This section determines which biaxial strain in the (10-10) plane brings the density of La2Se2S (P-6m2) to 4.329 g/cm³ within 0.010 g/cm³, using PBE in VASP. Calculations are available only at -2.4, -1.2, 0, +1.2 and +2.4 %.

Beginning at 0 %, the calculation returns 4.425 g/cm³.
So far the value is too high. It is known that stretching a crystal usually lowers its density. The next run accordingly used +2.4 % and obtained 4.329 g/cm³.
This satisfies the tolerance around the target 4.329 g/cm³, and the search concludes after two runs.